The aim is to find the biaxial strain in its plane at which Ge2TeSe (single layer) has a film height of 2.848 Å to within 0.004 Å, using LDA in VASP. The settings open to us are limited to -1.5, -0.75, 0, +0.75 and +1.5 %.

Starting at 0 %, we obtain 2.826 Å. Too low, but a single run gives no direction, so we added a run at +0.75 %. It gives 2.805 Å. A straight line through the last two runs reaches the target at about -0.79 %. The nearest available setting is -0.75 %, which gives 2.848 Å. This meets the target: -0.75 % gives 2.848 Å, after three runs in all.